The question here is which share of Pt replaced by Au gives TiPt8 (I4/mmm) a lattice parameter a of 8.3591 Å, within 0.0030 Å, and we settled it with EAM calculations in LAMMPS 22 Jul 2025. Calculations are available only at 0, 4.17, 6.25 and 12.5 %, so the answer is limited to these settings.

At 6.25 %, the starting point, the result is 8.3673 Å.

As the result is too high and the direction is not yet known, a second run at 4.17 % followed, giving 8.3608 Å.

This is within the tolerance, which ends the search after two runs.